Finding the pressure at which TiIr3 (Cu3Au type) reaches a given Fermi velocity

Calculations with PBEsol in Quantum ESPRESSO are used to find the pressure that brings the Fermi velocity of TiIr3 (Cu3Au type) to 5.04 ×10⁵ m/s, within 0.01 ×10⁵ m/s. Calculations are available only at the following settings: 0, 2, 4, 6 and 8 GPa.

The search begins at 4 GPa, with a result of 4.96 ×10⁵ m/s. This is too low, and one run does not show which way to go. A second run at 2 GPa gives 4.92 ×10⁵ m/s. The last two runs, joined by a straight line, meet the target at about 8.0 GPa. The run at 8 GPa, the nearest available, gives 5.05 ×10⁵ m/s. This is within the tolerance, which ends the search after three runs.